Crystals of four elements: screening by volume per atom

Goal: which of 8 crystals of four elements has a volume per atom of 11.0 Å³, within 0.2 Å³? Volume per atom calculated one candidate at a time, with PBE+U in VASP 6.6.1.

Each candidate's mean atomic mass is already available. Here it is.

```
candidate     structure  mean atomic mass (u)
Li2Pr2Cr3O10       C2/m                  36.0
GaTl2CoF7          Imma                  60.9
Ni4GeSnO8         F-43m                  39.6
Li3Eu2NbC4         C2/c                  46.6
BaDyFe2O5          Pmma                  54.6
Gd2Y6Rh5C12        C2/m                  60.3
Ca4GdGa2As6        Pbam                  69.7
Ba2FeHg2F10        C2/m                  61.4
```

Earlier results on crystals of four elements: mean atomic mass and volume per atom mostly rise together. A higher mean atomic mass usually means a larger volume per atom. This guides which candidate to try.

1. First candidate: Gd2Y6Rh5C12. Volume per atom: 14.9 Å³.
2. Too high. Next comes Li3Eu2NbC4, whose mean atomic mass is lower at 46.6 u. Its result is 14.9 Å³.
3. The value is too high. With a lower mean atomic mass of 36.0 u, Li2Pr2Cr3O10 is next and gives 11.1 Å³.

That matches the target of 11.0 Å³. This is the crystal we looked for.